At which biaxial strain in the (001) plane does the mean nearest-neighbour distance of Sr6ZnRu2O12 (C2/m) come to 2.1155 Å, within 0.0006 Å? This is answered by PBE calculations carried out in Quantum ESPRESSO 7.5. Results can be obtained at 0, +0.75, +1.5 and +2.25 % and at no intermediate or additional settings.

The first run, at +2.25 %, gives 2.1066 Å. A result below the target was obtained at the very first setting, which lay at one end of the range. Only one direction was therefore left open, and +1.5 % was run next, giving 2.1111 Å. A linear estimate from the last two runs puts the target near +0.77 %. At +0.75 %, the closest setting available, 2.1156 Å is obtained. With this, 2.1155 Å is matched within the tolerance after three runs, and the search is closed.